The question is which of 11 crystals that contain tungsten has a formation energy of 0.96 eV/atom, within 0.03 eV/atom. We calculate the formation energy one candidate at a time, with r2SCAN+rVV10 in VASP. Each candidate's mean atomic mass is known in advance. Here they are.

| candidate | structure | mean atomic mass (u) |
|---|---|---|
| NbWSe3S | P3m1 | 91.0 |
| NbW3Te8 | Pmm2 | 138.8 |
| WMo3Te4Se3S | Pm | 104.3 |
| W4Te3Se4S | Pm | 122.2 |
| WMo3S8 | Pmm2 | 60.7 |
| VWSi4 | P4/mmm | 57.9 |
| TaW2N3 | P-6m2 | 98.4 |
| NbWSe3S | Pmm2 | 91.0 |
| Nb2WMoS8 | Pmm2 | 60.2 |
| PtW2 | fluorite | 187.6 |
| TiWC | R3m | 81.2 |

For crystals that contain tungsten, earlier results suggest that where the mean atomic mass is higher, the formation energy is mostly higher as well. That points us toward the next candidate.

First we calculate NbW3Te8 and obtain -0.19 eV/atom.

Since the value is too low, we pick a candidate with a higher mean atomic mass. That is PtW2, at 187.6 u, which yields 0.95 eV/atom.

This is the crystal we were looking for, and the search ends here.